Which of 12 crystals that contain indium has a minimum direct gap of 2.77 eV, within 0.10 eV? We calculate the minimum direct gap one candidate at a time with GLLB-SC in GPAW. All calculations start from structures relaxed earlier with PBEsol. Below, each candidate is listed with its mean atomic mass, which we already know.

```
candidate,mean atomic mass (u)
ScInO3 (R3c),41.55
AlGa2InO6 (P-3m1),37.72
AlIn2AsP2 (Imm2),65.58
Al2GaInO6 (R3),33.45
Sc2GaInO6 (R3),37.04
Sc2InN3 (P-3m1),41.13
LiInPI (R3m),69.91
Al2GaInN4 (Pm),36.82
In2O3 (C2/m),55.53
Ga3InAsP3 (Cm),61.48
Ga2InN3 (Cmc2_1),49.38
Zn2GaInO5 (P6_3/mmc),43.92
```

We let earlier results for crystals that contain indium guide the choice. In those, the ones with a higher mean atomic mass mostly have a smaller minimum direct gap. First up is Al2GaInO6. Its minimum direct gap is 5.48 eV. With the result above the target, the next choice is In2O3, which has a higher mean atomic mass of 55.53 u. Its result is 2.82 eV. With this result within the tolerance, we have found our crystal after two runs in total.